We want to know at which biaxial strain in the (0001) plane the strain normal to the plane of TiCrSiN (R3m) comes to 1.814 %, give or take 0.200 %. The calculations were done with PBEsol in VASP. Keep in mind that we can run it at -2, -1, +1 and +2 %, and at no other setting.

Starting at +2 %, the result was -1.693 %. Up to now the value is too low. It is known that a crystal that is stretched in a plane usually gets thinner across it. Following that, the search moves on to -1 %, where the result is 0.828 %. A linear estimate from the last two runs gives about -2.2 %. The next run was therefore at -2 %, the nearest available setting, with a result of 1.694 %. That meets the target within the tolerance, so there was no need to go further. In all, the search used three runs.